# A search over the biaxial strain in the (110) plane for a wanted volume per atom of GeC (zinc blende)

For GeC (zinc blende), the biaxial strain in the (110) plane is to be found at which the volume per atom comes to 11.590 Å³ ± 0.020 Å³. Each setting is calculated with PBEsol in VASP. The possible settings for a run are limited to -2.25, -1.5, -0.75 and 0 %, so the answer has to be found among these values.

A first calculation at 0 % returns 11.882 Å³. So far the result is too high. It is known that stretching a crystal usually gives it more volume. The search therefore continues with −0.75 %, and the calculation returns 11.735 Å³.

From the last two results a linear estimate of −1.49 % follows. The nearest available setting to this is −1.5 %, which gives 11.592 Å³. This value satisfies the tolerance, so the protocol stops at this point.